Determination of the pressure at which Nb2Ru9Mo (P4/mmm) reaches a target lattice parameter a

Target: lattice parameter a of Nb2Ru9Mo (P4/mmm) equal to 3.821 Å, tolerance 0.001 Å. Variable: pressure. Method: PBEsol. Program: SIESTA 5.4.2. Runs are available only at the following settings: 0, 2, 4 and 6 GPa.

Starting at 4 GPa, the result is 3.828 Å. The current result is too high. It is known that pressure usually shortens the lattice parameters. Accordingly, 6 GPa is chosen next. Result: 3.821 Å. The result agrees with the target of 3.821 Å within the tolerance. The search is complete after two runs.